We now ask at which share of Li replaced by Cu the lattice parameter a of LiNbO3 (R3c) reaches 5.151 Å, to within 0.001 Å, and we answer this with calculations using r2SCAN in the unnamed plane-wave code. We should keep in mind that runs are possible only at 0, 7.14, 12.5 and 25 %.

The first run, at 25 %, gives 5.162 Å.

The first run was made at one end of the range of settings, and its value came out too high. Only settings on one side of it are left to try, so we turn next to 12.5 %, which gives 5.151 Å. That falls within the tolerance, so no further runs are needed, and the search is complete after two runs.